Here, 11 crystals that contain strontium are candidates for a shear modulus of 24.0 GPa, with a tolerance of 1.0 GPa. Their shear moduli are calculated singly with PET-OMAD-S, run in UPET, until one fits. The following table gives the mean nearest-neighbour distance for every candidate, taken from earlier calculations.

```
candidate          structure  mean nearest-neighbour distance (Å)
SrHfO3      cubic perovskite                                2.218
SrAl4                 I4/mmm                                2.778
SrPb3Te4               Pm-3m                                3.246
Sr2AlCdHg4              R-3m                                3.128
SrCa3Se4               Pm-3m                                2.980
SrRh2P2               I4/mmm                                2.515
SrPd2Si2              I4/mmm                                2.623
SrCa               CsCl type                                3.894
SrCu2Se2              I4/mmm                                2.626
Sr3SnO                 Pm-3m                                2.756
Sr2Nb2O7                C2/m                                1.963
```

Earlier results for crystals that contain strontium show that those with a larger mean nearest-neighbour distance mostly have a lower shear modulus, and this guides the choice among the candidates. For SrRh2P2, the first crystal examined, the result is 36.6 GPa. The result exceeds the target, and the search turns to a larger mean nearest-neighbour distance. The choice is SrAl4, at 2.778 Å, which yields 13.4 GPa. The target should lie near a mean nearest-neighbour distance of 2.658 Å, by a straight line through the last two results. SrCu2Se2 has 2.626 Å, the nearest value left. The calculation gives 24.2 GPa. That matches the target of 24.0 GPa, so this crystal is the one being looked for.